The question: which of 8 crystals of space group Cm has a Debye temperature of 248.04 K, within 9.00 K? The Debye temperature is calculated with PBE in VASP 6.6.1, for one candidate at a time.

The known values of mean atomic mass for the candidates are as follows.

| candidate | mean atomic mass (u) |
|---|---|
| ZnCd3Te2Se2 | 102.0 |
| Zn2Cd3TeSe4 | 91.1 |
| Cs3KSe6 | 91.2 |
| La4S5O | 73.2 |
| Cd3HgSe2S2 | 95.0 |
| Al4As3P | 45.5 |
| YScAlInN4 | 41.5 |
| In3AsPN | 77.4 |

Among crystals of space group Cm, a higher mean atomic mass mostly goes with a lower Debye temperature. We use this to choose the next candidate. The first candidate is Cs3KSe6. Its Debye temperature comes out at 116.65 K. That is too low. So we pick a crystal with a lower mean atomic mass: La4S5O, whose mean atomic mass is 73.2 u. It gives 253.15 K. That matches 248.04 K. The search ends after two runs.